## Finding the strain along [001] under uniaxial stress at which Ta2WCN2 (Pm) reaches a target volume per atom

The aim of this numerical experiment is to find the strain along [001] under uniaxial stress at which the volume per atom of Ta2WCN2 (Pm) reaches 11.53 Å³, within 0.01 Å³, using PET-OMat-S calculations in UPET. The setup permits computations at 0, +1.2, +2.4 and +3.6 %, and no further settings are included in the series.

A first calculation at 0 % gives a value of 11.47 Å³. As the current result is too low and stretching a crystal usually gives it more volume, the search continues on the side this indicates, with +2.4 %. That run gives 11.60 Å³. From a straight line through the last two points, the target should lie at about +1.1 %. The closest setting that can be used is +1.2 %, which yields 11.53 Å³. This lies within the tolerance around the target of 11.53 Å³, so the search ends here after three runs.